Runs with rev-vdW-DF2 in VASP search for the pressure that brings the lattice parameter c of Si7GeC6 (R3m) to 60.21 Å, within 0.10 Å. The available settings are 0, 2, 4, 6 and 8 GPa, and nothing in between can be run.

Starting at 8 GPa yields 59.20 Å. Because pressure usually shortens the lattice parameters, a value that is too low calls for a move toward 6 GPa. There the result is 60.18 Å. Close enough to 60.21 Å. The search stops after two runs.